# Searching among crystals of two elements for a chosen density

Suppose we need a crystal with a density of 3.16 g/cm³, within 0.20 g/cm³, and we have 14 crystals of two elements to choose from. The density is calculated with r2SCAN+D4 in VASP 6.6.1, one candidate at a time. We already know the mean atomic mass for all candidates, and it is listed below.

| candidate | structure | mean atomic mass (u) |
|---|---|---|
| YTe | rock salt | 108.3 |
| AlN | rock salt | 20.5 |
| TiC | rock salt | 29.9 |
| CrN | WC type | 33.0 |
| SiSe | WC type | 53.5 |
| Al2O3 | P-6m2 | 20.4 |
| AlPt | CsCl type | 111.0 |
| GaAs | zinc blende | 72.3 |
| CO2 | I-42d | 14.7 |
| SiF | R-3m | 23.5 |
| LiH | rock salt | 4.0 |
| NiO | rock salt | 37.3 |
| PbSe | rock salt | 143.1 |
| SnTe | zinc blende | 123.2 |

Earlier work on crystals of two elements shows a trend that helps here, since a higher mean atomic mass tends to come with a higher density. Following this trend, we can pick the next candidate more sensibly.

For SnTe, the first candidate, the result is 4.50 g/cm³. This is too high, so we next try a crystal with a lower mean atomic mass: YTe, whose mean atomic mass is 108.3 u. It gives 6.19 g/cm³. Contrary to the rule, YTe takes us further from the target. Clearly the mean atomic mass alone does not decide the outcome, so we carry on. To bring the value down toward the target, we pick a crystal with a lower mean atomic mass, namely GaAs with 72.3 u. It yields 5.35 g/cm³. The result is too high. Following our rule, we turn to NiO, which has a lower mean atomic mass of 37.3 u, and obtain 6.81 g/cm³. For NiO the rule of thumb fails, since the value moved away from the target. We keep in mind that the mean atomic mass is not all that counts and continue. Since the result is too high, the next candidate should have a lower mean atomic mass. LiH, at 4.0 u, gives 0.84 g/cm³. A linear estimate from the last two results gives a mean atomic mass of about 16.9 u. The closest remaining candidate is CO2, at 14.7 u. The result is 3.23 g/cm³. That is close enough to 3.16 g/cm³, which makes this crystal the one we wanted. We needed six runs to find it.